The target is a mean nearest-neighbour distance of 1.911 Å, within 0.020 Å. The candidates are 12 crystals that contain hafnium. One candidate at a time is calculated with SevenNet-0+D3(BJ) in SevenNet 0.13.0. The candidates and their known mean atomic masses are listed below.

```
candidate           mean atomic mass (u)
HfGeO4 (I4_1/a)                    52.52
ZrHfCl8 (P-1)                      55.33
BaSrHf2O6 (P4/mmm)                 67.79
HfTiBrN2Cl (Pm)                    61.62
ZrHfGe2O8 (I-4m2)                  45.25
HfSnO4 (Cmmm)                      60.20
Ba3HfTi2O9 (Cmm2)                  55.35
HfSi2GeO8 (I-4m2)                  36.27
HfTiPb2O6 (Pmm2)                   73.68
ZrHf2Se6 (P-3m1)                  102.45
BaCaHf2O6 (I-42m)                  63.04
Hf2SiSnO8 (Cmm2)                   52.65
```

The choice of candidate follows a rule for crystals that contain hafnium. In earlier results, a higher mean atomic mass mostly came with a larger mean nearest-neighbour distance. The search starts with BaSrHf2O6. The result is 2.237 Å. The value is too high. The search moves to a lower mean atomic mass. For HfGeO4, with 52.52 u, the result is 1.845 Å. If the last two results are joined by a straight line, the target corresponds to a mean atomic mass of roughly 55.09 u. Among those not yet calculated, ZrHfCl8 (55.33 u) is nearest, and the result is 2.397 Å. This is above the target. The next candidate should have a lower mean atomic mass. The choice is Hf2SiSnO8 (52.65 u), which gives 1.924 Å. This crystal meets the target of 1.911 Å. The search ends here.